At which isotropic strain does BaTiO3 (P4mm) have a shortest interatomic distance of 1.828 Å? Tolerance 0.004 Å. Runs use PBE in the unnamed plane-wave code. We can compute at -2.12, -0.31, 0 and +3.88 % and at no other settings.

Initial setting 0 %. Got 1.811 Å. Too low. One run does not show which way to go. Second run at +3.88 %: 1.770 Å. A line through the last two points hits the target near -1.61 %. Closest option is -2.12 %. Got 1.837 Å. The target sits between -2.12 % and 0 %. So -0.31 % next. Value: 1.815 Å. -2.12 % and -0.31 % are neighbours, and the target of 1.828 Å falls between their results. Neither is close enough. The search ends without a match. Best is -2.12 %, at 1.837 Å. Linear interpolation gives about -1.38 % for the target.